Question: which of the 15 crystals that contain titanium reaches a density of 5.77 g/cm³, within 0.20 g/cm³? It is answered by calculating one candidate at a time with SevenNet-l3i5 in SevenNet 0.13.0. Already available for every candidate is its mean atomic mass:

```
candidate             mean atomic mass (u)
TiCd2O4 (Pbam)                        48.1
HfTiF6 (Fm-3m)                        42.5
Li2TiO3 (Immm)                        18.3
La2ScTiO6 (R-3)                       46.7
Hf2TiNb2C5 (R3m)                      65.1
Ca3TiP2C (P-6m2)                      34.6
Ti2Co2NiSi4 (P3m1)                    42.7
RbK2Ti3P3Br6 (P-62m)                  58.6
Ti3Nb3Si2C4 (P3m1)                    43.9
TiAl6W (P4/mmm)                       49.2
TiSi3O8 (C2/m)                        21.7
Ti3TaCo8 (R3m)                        66.3
CaTi2SnO6 (Fm-3m)                     35.1
TiGeC2 (P3m1)                         36.1
HfTi2WSi4 (Pm)                        71.3
```

To choose the next candidate, use the trend seen earlier for crystals that contain titanium: those with a higher mean atomic mass mostly have a higher density. First comes Ti2Co2NiSi4. Its density is 5.04 g/cm³. That is too low, so a crystal with a higher mean atomic mass comes next: TiCd2O4, with a mean atomic mass of 48.1 u. It gives 6.45 g/cm³. From the last two results, a linear estimate points to a mean atomic mass of about 45.5 u. Of the remaining crystals, La2ScTiO6, at 46.7 u, is nearest. It gives 5.96 g/cm³. This is the crystal that was looked for, so the search ends here.